# Searching crystals that contain lead for a target formation energy

Which of 9 crystals that contain lead has a formation energy of -0.6741 eV/atom, to within 0.1000 eV/atom? We calculate the formation energy one candidate at a time with r2SCAN in the unnamed code.

The known mean atomic mass of each candidate is given in the following table.

```
candidate    structure  mean atomic mass (u)
GePbP2           I-42d                 85.44
FePbO2            Cmcm                 73.76
CaHf2PbO6         Imm2                 70.03
SiPb6O8          F-43m                 93.29
AgPbBO4            I-4                 55.70
MgSn2Pb2Se5       Imm2                107.10
Ag2SiPb       P6_3/mmc                112.76
ZrHf2Pb3O9        Pmm2                 80.92
HgPbS2           P-4m2                117.98
```

Earlier work on crystals that contain lead shows that their formation energies mostly grow with their mean atomic masses, so the mean atomic mass of a candidate is a fair guide to its formation energy.

For CaHf2PbO6, the first candidate, the formation energy is -3.1844 eV/atom.

The result is below the target. Next is Ag2SiPb, with a higher mean atomic mass of 112.76 u, which gives 0.5789 eV/atom.

A linear estimate from the last two results places the target near a mean atomic mass of 98.53 u. The closest remaining candidate is SiPb6O8, with 93.29 u. It gives -1.6092 eV/atom.

From the last two results, a linear estimate suggests a mean atomic mass of about 101.61 u. We take MgSn2Pb2Se5, the nearest remaining crystal at 107.10 u, and get -0.6909 eV/atom.

So this is the crystal that matches the target of -0.6741 eV/atom, and the search ends.